We want to find the share of Cd replaced by Hg at which the Poisson's ratio of ZnCd5Te3Se3 (Cm) comes to 0.3119, to within 0.0040, and use Stillinger-Weber calculations in LAMMPS 22 Jul 2025 for this purpose. Runs exist for 0, 20, 60, 80 and 100 % and for no other settings, so the question has to be answered on this grid.

Our first run is at 0 %. It gives 0.2872.

Since the first run, made at the end of the range, gave a value that was too low, every setting that could raise it lies on the same side. We take 60 % next and find 0.3195.

With the target between the values at 0 % and 60 %, the next setting is 20 %, between the two, and the result is 0.2988.

No setting meets the tolerance. The target of 0.3119 falls between the results for the neighbouring settings 20 % and 60 %, and there is no setting between these two to try. Of the two, 60 % comes closer, giving 0.3195. Interpolating linearly, we would expect the target near 45 %.